## Finding the pressure that gives SrZrAl2O6 (P4/mmm) the volume per atom we want

We want the pressure at which the volume per atom of SrZrAl2O6 (P4/mmm) reaches 9.83 Å³, within 0.01 Å³, and we find it with r2SCAN calculations in the unnamed code. We can only run calculations at 0, 2, 4 and 6 GPa, so those are the settings we have to work with.

At 0 GPa, our first calculation gives 10.01 Å³. Right now we are too high. Here the physics helps: pressure lowers the volume per atom. That points us to 4 GPa, which gives 9.83 Å³. That falls inside the tolerance around the target, and we are done after two runs.